The pressure is sought at which ScAlBi2O6 (P4/mmm) has a band gap of 0.798 eV within 0.006 eV. Each run is a PW91 calculation in SIESTA. The choice of setting is restricted to 0, 2, 4 and 6 GPa.

Starting at 2 GPa gives 0.842 eV. The result exceeds the target, and one run cannot show the way, so a run at 6 GPa follows. It yields 0.924 eV. By a straight line through the last two results, the target lies at about −0.1 GPa. Run at the nearest setting, 0 GPa: 0.799 eV. The result is within the tolerance, so the search stops here, after three runs.